Screening of crystals that contain oxygen for a target density

Calculations with PBEsol in VASP 6.6.1 were performed for one candidate at a time, to identify which of 13 crystals that contain oxygen has a density of 8.75 g/cm³ within 0.20 g/cm³.

The following table lists the known mean atomic mass of each candidate.

```
candidate,structure,mean atomic mass (u)
HfCu2WO6,R-3,58.5
NaGeNO,Pca2_1,31.4
SrAuO2,P4/mmm,79.1
BaSr3Zr2O8,Amm2,50.8
MoSeO4,Cmmm,39.8
TaVO5,Pm,44.6
SnSiO4,C2,35.1
Sc2NiBiO6,R3,45.4
HfSiGe2O8,Pmmm,40.0
ScAgSeO,I4_1md,61.9
Nb4BCO2,P-3m1,53.3
YSc2AlO6,R3,30.2
Ca4S3O,Pm-3m,34.1
```

Among crystals that contain oxygen, a higher mean atomic mass has mostly gone with a higher density in earlier results, and the selection was made accordingly. The search starts with TaVO5, which gives 6.00 g/cm³. The result is too low. The next candidate, ScAgSeO, has a higher mean atomic mass (61.9 u) and gives 6.06 g/cm³. Too low. Moving to a higher mean atomic mass, the next candidate is SrAuO2 (79.1 u), which yields 8.85 g/cm³. The result matches the target of 8.75 g/cm³ within the tolerance, so this is the crystal sought.